## Finding a crystal with a chosen formation energy among crystals that contain selenium

Among 11 crystals that contain selenium, we want one whose formation energy comes to −0.437 eV/atom, within 0.030 eV/atom. The calculations use PBE+D3(BJ) in GPAW 26.7.0, one candidate at a time. The mean atomic mass is already known for every candidate. Here it is:

| candidate | mean atomic mass (u) |
|---|---|
| Ga2HgSe4 (I-4) | 93.70 |
| SbAsTeSe2 (P2/m) | 96.44 |
| As2Se3 (C2/m) | 77.35 |
| Al4TeSe2S (P31m) | 53.19 |
| ZrSn3SeS7 (P3m1) | 62.56 |
| Pd2SnTe4Se2 (P3m1) | 111.10 |
| WMoSe6 (P4cc) | 94.20 |
| NbWSeS3 (C2/m) | 75.32 |
| VSnSeS3 (Cm) | 57.47 |
| Ga8Te4Se3S (P3m1) | 83.57 |
| TaSnSe4 (P-6m2) | 102.59 |

Here is a helpful pattern from earlier results: among crystals that contain selenium, the mean atomic mass and the formation energy mostly rise together. So we let the mean atomic mass guide our choice.

1. First we calculate SbAsTeSe2 and get a formation energy of −0.109 eV/atom.
2. Since the result is too high, the next candidate should have a lower mean atomic mass. We take NbWSeS3 (75.32 u) and get −0.971 eV/atom.
3. With a straight line through the last two results, the target should be at a mean atomic mass of about 88.40 u. Nearest to that among the rest is Ga8Te4Se3S, at 83.57 u, which gives −0.425 eV/atom.

This crystal matches the target of −0.437 eV/atom, so we are done after three runs.